# Finding the pressure that gives Na2NbCuO4 (P-6m2) a chosen lattice parameter a

The pressure is adjusted until the lattice parameter a of Na2NbCuO4 (P-6m2) lies within 0.002 Å of 3.469 Å. Each run uses PBE as implemented in VASP 6.6.1. The search is restricted to 0, 1.5, 3 and 6 GPa, since runs are possible at these settings alone.

A first calculation is made at 6 GPa. It yields 3.452 Å. It is known that pressure usually shortens the lattice parameters. With the current value too low, this fixes the side on which the next setting lies. The run at 1.5 GPa gave 3.481 Å. A linear estimate puts the target at roughly 3.4 GPa. The nearest setting, 3 GPa, gives 3.470 Å. The target was 3.469 Å, and this result lies within the tolerance. The search therefore ends.